The band gap of Al2GaBN4 (P3m1) as a function of pressure

At which pressure does the band gap of Al2GaBN4 (P3m1) reach 3.647 eV, within 0.020 eV? We answer this with PBEsol calculations in VASP. The choice of settings is limited to 0, 3, 6, 9 and 12 GPa.

At 0 GPa, the first calculation yields 3.404 eV. The first result, taken at an end of the range, was too low. This leaves only one direction open. Running with 6 GPa gives 3.567 eV. A straight line through the last two runs reaches the target at about 8.9 GPa. The nearest available setting is 9 GPa, which gives 3.642 eV. This falls within the tolerance. The search is complete after three runs.